# Which of the crystals that contain oxygen has the wanted shear modulus

There are 12 crystals that contain oxygen to choose from. The target is a shear modulus of 28 GPa, with a tolerance of 4 GPa. The candidates are calculated one after another with PBEsol in Quantum ESPRESSO.

Earlier calculations give the formation energy for every candidate. We collect them in the following table.

\begin{tabular}{lr}
\hline
candidate & formation energy (eV/atom) \\
\hline
Y2AsPO8 (I-4m2) & -2.77 \\
Na6SO5 (P3) & -1.04 \\
Mn2SeO (P-4m2) & -0.90 \\
LiTiO2 (P4/mmm) & -2.73 \\
Li4SiGeO6 (Cm) & -2.32 \\
AlGa2InO6 (R3) & -2.12 \\
CaLi2SiO4 (I-42m) & -2.77 \\
Ba2CuIO2 (R-3m) & -2.02 \\
MgBe3O4 (Pm) & -2.68 \\
HfGe2SnO8 (Cmmm) & -2.12 \\
CaZn3O4 (P-43m) & -1.79 \\
Ba2ZrSnO6 (Fm-3m) & -2.88 \\
\hline
\end{tabular}

The choice of candidate follows earlier results. For crystals that contain oxygen, the shear modulus mostly falls as the formation energy rises. First, MgBe3O4 is calculated. The result is 90 GPa. The value lies above the target. A crystal with a higher formation energy is therefore next. This is CaZn3O4, at −1.79 eV/atom. The result is 28 GPa. This crystal meets the target. No further candidates need to be checked.